Searching crystals of four elements for a target transverse speed of sound

Calculations with PET-OMat-S in UPET 0.3.1, made for one candidate at a time, are to find which of 14 crystals of four elements has a transverse speed of sound of 2.171 km/s, within 0.100 km/s.

The candidates and their known mean atomic masses are as follows.

| candidate | mean atomic mass (u) |
|---|---|
| ZnCr4CoO8 (F-43m) | 32.88 |
| Pb10TeSeS8 (P-1) | 126.75 |
| Fe8Co4Ni3Pd (Pmm2) | 60.31 |
| Al4SbAsP2 (Amm2) | 45.82 |
| TiTa2CrN4 (P3m1) | 64.72 |
| Al3GaSb2As2 (Amm2) | 68.00 |
| PtSn3Se2S6 (R-3m) | 75.13 |
| Al2GaB3N6 (Cm) | 20.01 |
| WMoPb2O8 (I-4) | 68.52 |
| Zr2TaMoC4 (C2/m) | 63.42 |
| TiCoNiSi3 (R3m) | 41.62 |
| Al2Ga2AsP3 (Amm2) | 45.16 |
| Zr4HfC2N3 (R-3m) | 60.94 |
| TiTaCoRu (P4mm) | 97.20 |

Previous results for crystals of four elements show mean atomic mass and transverse speed of sound mostly moving in opposite directions, those with a higher mean atomic mass having a lower transverse speed of sound. This guides the selection.

1. The calculation for the first candidate, ZnCr4CoO8, yields 4.026 km/s.
2. Too high a result calls for a higher mean atomic mass. The choice falls on PtSn3Se2S6, whose mean atomic mass is 75.13 u, and it gives 2.181 km/s.

It is thus the crystal that was looked for.